**Search over biaxial strain in the (0001) plane for a target volume per atom of TiAsCl (P3m1)**

This search looks for the biaxial strain in the (0001) plane that gives TiAsCl (P3m1) a volume per atom of 20.701 Å³ ± 0.050 Å³. The runs are made with PBE+D3(BJ) in VASP. The available settings are limited to 0, +1, +2 and +3 %.

The first run is at 0 % and gives 20.402 Å³. So far the value is too low. It is known that stretching a crystal usually gives it more volume. This points to +2 % as the next setting. The result is 21.037 Å³.

Joined by a straight line, the last two runs reach the target at about +0.9 %. So the next run is at +1 %, the nearest setting available. It gives 20.721 Å³. This is within the tolerance. The search ends.